**Searching crystals of space group P3m1 for a target density**

The task is to find, among 11 crystals of space group P3m1, a crystal whose density lies within 0.1 g/cm³ of 4.3 g/cm³. Candidates are calculated one after the other with WC in GPAW 26.7.0. For every candidate, the mean atomic mass is known in advance. The values are as follows.

| candidate | mean atomic mass (u) |
|---|---|
| In2SbP | 95.6 |
| AlAgS2 | 49.7 |
| ScBN2 | 20.9 |
| Ga6AsP5 | 54.0 |
| HgZnTe2 | 130.3 |
| MgZnO2 | 30.4 |
| Si3Ge | 39.2 |
| Si3Sn | 50.7 |
| MgCd2Te3 | 105.3 |
| HfWSi | 130.1 |
| GaBSbN | 54.1 |

Among crystals of space group P3m1, a higher mean atomic mass has mostly gone with a higher density in earlier results, and the search uses this as a guide.

1. The search starts with Si3Sn, which gives a density of 3.6 g/cm³.
2. The result lies below the target. The next candidate therefore has a higher mean atomic mass: GaBSbN, at 54.1 u, which gives 6.0 g/cm³.
3. The result lies above the target. The next candidate therefore has a lower mean atomic mass: Ga6AsP5, at 54.0 u, which gives 4.3 g/cm³.

This crystal is the one that was looked for, and the search ends after three runs.